For Ga5In3Te3Se5 (P3m1), the biaxial strain in the (0001) plane giving a density of 5.65 g/cm³ (within 0.02 g/cm³) is determined by PBE+D3(BJ) calculations in VASP. Only the settings -3, -1.5, 0, +1.5 and +3 % are accessible to the calculations.

We start at 0 % and obtain 5.41 g/cm³. The value so far is too low. Since stretching a crystal usually lowers its density, the next setting is −3 %, which gives 5.65 g/cm³. The result meets the target of 5.65 g/cm³ within tolerance, so the search stops here, after two runs.